Selection of a crystal with a required Young's modulus from crystals of three elements

Which of 11 crystals of three elements has a Young's modulus of 73.1 GPa, to within 2.0 GPa? Candidates are calculated one after another with Stillinger-Weber in LAMMPS.

The table below shows the mean nearest-neighbour distance of each candidate, as obtained in earlier calculations.

| candidate | structure | mean nearest-neighbour distance (Å) |
|---|---|---|
| Zn3HgTe4 | Cm | 2.6575 |
| Zn4Te3Se | Pmm2 | 2.5539 |
| ZnCd4S5 | Cm | 2.4549 |
| Hg4Te3Se | Pmm2 | 2.7188 |
| CdHg4S5 | Imm2 | 2.5327 |
| Hg3SeS2 | Cm | 2.5507 |
| ZnCdTe2 | I-42d | 2.6900 |
| ZnHg2Te3 | P3m1 | 2.7125 |
| Cd4HgTe5 | R3m | 2.8025 |
| Zn6TeS5 | Cm | 2.3727 |
| Cd6SeS5 | Cm | 2.5316 |

Previous results for crystals of three elements suggest that the Young's modulus is mostly lower when the mean nearest-neighbour distance is larger, and the candidates are chosen accordingly.

The search begins with Hg3SeS2, for which the calculated Young's modulus is 59.6 GPa.

Too low. The search turns to ZnCd4S5, whose mean nearest-neighbour distance of 2.4549 Å is smaller, and finds 92.8 GPa.

Linear estimation from the two latest results points to a mean nearest-neighbour distance near 2.5117 Å. The remaining candidate closest to this is Cd6SeS5 (2.5316 Å), for which the result is 97.5 GPa.

The calculation for Cd6SeS5 does not follow the rule of thumb, as the result moves away from the target. Other factors besides the mean nearest-neighbour distance therefore play a part, and further candidates are examined. With the value too high, CdHg4S5 is chosen next for its larger mean nearest-neighbour distance of 2.5327 Å. The calculation returns 71.8 GPa.

After four runs, CdHg4S5 is found to meet the 73.1 GPa target, with a calculated value of 71.8 GPa.